Out of 15 crystals of space group I-42m, the search looks for one with an elastic constant C33 of 61.9 GPa ± 3.0 GPa. Each candidate is calculated in turn with PET-MAD-S 1.6 in UPET 0.3.1. The volume per atom of each candidate is known from earlier calculations and is listed below.

| candidate | volume per atom (Å³) |
|---|---|
| TiZnCu2S4 | 18.820 |
| BeAg2PbS4 | 21.971 |
| Cu2AgAsSe4 | 22.813 |
| Si7Sn | 21.747 |
| Al4GeSb2Se | 26.484 |
| Si7Ge | 20.463 |
| Na2SrSnS4 | 25.382 |
| Al2GaBN4 | 9.329 |
| CdAg2SiS4 | 22.296 |
| ZrZnCu2Se4 | 23.019 |
| LiMg2GaS4 | 21.466 |
| Ag2HgSnSe4 | 28.220 |
| TiCu2HgTe4 | 29.031 |
| TiZnCu2Se4 | 21.947 |
| Hg4Te3Se | 34.062 |

Among crystals of space group I-42m, a larger volume per atom has mostly gone with a lower elastic constant C33 in earlier results, and the search uses this as a guide.

The first candidate is TiZnCu2Se4, with an elastic constant C33 of 82.8 GPa. To bring the result down, a crystal with a larger volume per atom is chosen, namely ZrZnCu2Se4 at 23.019 Å³, and it yields 76.3 GPa. The value is above the target. Next comes a crystal with a larger volume per atom: Na2SrSnS4, at 25.382 Å³. Its result is 53.9 GPa. The search ended without a match. Taken together, the results so far and the search rule place the wanted crystal at a volume per atom between 23.019 Å³ and 25.382 Å³, but none of the untried candidates falls in that range. The closest result was that of Na2SrSnS4, at 53.9 GPa.